This section determines the biaxial strain in the (111) plane for which the mean nearest-neighbour distance of Ni3Ge (Cu3Au type) is 2.38 Å within 0.01 Å. All runs use HSE06 in the unnamed code. Runs are available at -4.5, -3, -1.5 and 0 % and at no intermediate or further settings.

A first run at 0 % results in 2.50 Å. Because stretching a crystal usually moves its atoms apart, a value that is too high indicates which side to search. The next setting was −3 %, and the result was 2.42 Å.

The straight line through the two most recent results crosses the target at about −4.5 %. At −4.5 %, the nearest setting available, the result is 2.38 Å. This is within the tolerance, so the search ends after three runs.

For reference, the runs described above are collected in the table below in the order in which they were made.

```
strain (%)  mean nearest-neighbour distance (Å)
0                                          2.50
−3                                         2.42
−4.5                                       2.38
```